Choice of share of Zn replaced by Hg for a target lattice parameter a in ZnTe (zinc blende)

Task: find the share of Zn replaced by Hg that brings the lattice parameter a of ZnTe (zinc blende) to 6.4100 Å (tolerance 0.0200 Å). Method: Stillinger-Weber, program: LAMMPS. Only the following settings are available for calculation: 0, 25, 50, 75 and 100 %.

Starting at 25 % gives 6.1876 Å. The value is too low, and the direction is not yet known. A second run at 50 % gives 6.2774 Å.

Not yet far enough. Continuing to 75 % yields 6.3700 Å. The step was in the right direction but too small. At 100 %, further along, the value is 6.4600 Å. Result: no setting is within the tolerance. The target 6.4100 Å is bracketed by the neighbours 75 % and 100 %, but both miss it. Closest: 75 %, with 6.3700 Å. Linear estimate for the target: about 86 %.